### The minimum direct gap of Si2GeN4 (P1) as a function of strain along [010] under uniaxial stress

The aim here is to find the strain along [010] under uniaxial stress that gives Si2GeN4 (P1) a minimum direct gap of 4.33 eV, within 0.01 eV. I ran the calculations with r2SCAN in the unnamed plane-wave code. Runs can be done at -0.5, 0, +0.5 and +1 % and at no other setting.

I started at +0.5 %, which gave 4.37 eV. The value is too high, and one run alone does not show the direction. A second run at +1 % gave 4.34 eV. Since this lies within the tolerance, no further runs were needed. The search took two runs in total.